## Looking for the right maximum atomic spin moment among crystals of space group Pm-3

Which of 8 crystals of space group Pm-3 has a maximum atomic spin moment of 0.25 μB, within 0.03 μB? To find out, we calculate the maximum atomic spin moment with PBEsol in VASP, one candidate at a time. The density of states near the Fermi level of every candidate is known from previous calculations. Here they are:

```
candidate  DOS within 0.2 eV of the Fermi level (states/eV per atom)
CoPtMo6                                                         1.14
CoAgMo6                                                         1.16
V6NiGe                                                          1.62
V6NiSi                                                          1.70
V6GaPb                                                          1.53
CoRhMo6                                                         1.22
V6AlGe                                                          1.67
V6GaGe                                                          1.62
```

Earlier results for crystals of space group Pm-3 offer a useful guide: those with a higher density of states near the Fermi level mostly have a smaller maximum atomic spin moment.

We start with CoRhMo6, which comes out at 0.99 μB. The result is above the target, so we turn to a crystal with a higher density of states near the Fermi level, namely V6AlGe (1.67 states/eV per atom), which gives 0.15 μB. That falls short of the target, which points to a lower density of states near the Fermi level. The choice is V6NiGe, with a density of states near the Fermi level of 1.62 states/eV per atom, and it comes out at 0.21 μB. The value lies below the target. A crystal with a lower density of states near the Fermi level should help, so V6GaPb (1.53 states/eV per atom) is next, giving 0.25 μB. That settles it: this crystal is the one we were after.